The aim is to find the thickness of a film with (001) faces at which SiO2 (P4_12_12) has a mean nearest-neighbour distance of 1.588 Å, within 0.001 Å. The runs use PBE in Quantum ESPRESSO. Calculations are available only at 7.1, 8.9, 10.7 and 12.4 Å.

The search starts at 12.4 Å. This gives 1.604 Å. A result that is too high at an extreme setting leaves settings on one side only. The search therefore continued with 8.9 Å. This run gave 1.596 Å. The value moved toward the target but did not reach it. So 7.1 Å is tried next. It gives 1.588 Å. The search ends at 7.1 Å. The value there is 1.588 Å, which meets the target.